The aim was to find the biaxial strain in the (010) plane that brings the in-plane stress of VCu3Se2S2 (Cmm2) to -2.38 GPa, within 0.20 GPa. The calculations used r2SCAN in VASP. The calculations are limited to -2.4, -1.2, +1.2 and +2.4 %.

The first run, at +1.2 %, gave 1.00 GPa. So far the result is too high. It is known that more stretching needs more tensile stress. The search therefore moves to -1.2 %. There the value is -1.04 GPa. The last two runs define a straight line that meets the target at roughly -2.8 %. The nearest setting we could use was -2.4 %, and it gave -2.26 GPa. This lies within the tolerance of the target value. No further runs are needed.

All runs are collected in the following table in chronological order.

<table>
<tr><th>strain (%)</th><th>in-plane stress (GPa)</th></tr>
<tr><td>1.2</td><td>1.00</td></tr>
<tr><td>-1.2</td><td>-1.04</td></tr>
<tr><td>-2.4</td><td>-2.26</td></tr>
</table>